We want the biaxial strain in the (001) plane at which Nb4AsP3 (Cm) has a volume per atom of 16.243 Å³, to within 0.030 Å³. The runs use LDA in the unnamed plane-wave code. The available settings are 0, +1, +2 and +3 %. There are no runs at any other setting.

First run, at +2 %: 16.049 Å³. We know that stretching a crystal usually gives it more volume. With the current value too low, that points to +3 %, and the run there gives 16.237 Å³. That is close enough to 16.243 Å³, within the tolerance, so the search ends after two runs.